# Tuning the density of Lu (hcp) by pressure

The question is which pressure gives Lu (hcp) a density of 9.77 g/cm³, allowing 0.09 g/cm³. It is settled by r2SCAN calculations in the unnamed plane-wave code. The data cover the settings -2, -1, 0, 0.3, 0.7, 1.5, 3, 5, 7.5 and 10 GPa and no others.

Starting at 0 GPa yields 10.02 g/cm³. So far the result is too high, and pressure raises the density. The search therefore moves to −2 GPa, which gives 9.56 g/cm³. Drawing a straight line through the two latest results puts the target near −1.09 GPa. At −1 GPa, the nearest setting, the result is 9.80 g/cm³. With 9.80 g/cm³ at −1 GPa, the 9.77 g/cm³ target is reached after three runs.